At which strain along [0001] under uniaxial stress does SiC (wurtzite) have a density of 3.24 g/cm³? We accept a deviation of 0.01 g/cm³. The calculations use r2SCAN in GPAW 26.7.0. The available settings are -3, -1.5, 0, +1.5 and +3 %. No other values can be used.

The first run is at 0 %. It gives 3.20 g/cm³.
With -3 % we get 3.28 g/cm³. We chose this setting because the last value was too low and stretching a crystal usually lowers its density.
A linear estimate from the last two runs gives about -1.5 %. The nearest setting available is -1.5 %. There we get 3.24 g/cm³.
This is close enough to 3.24 g/cm³. We stop after three runs.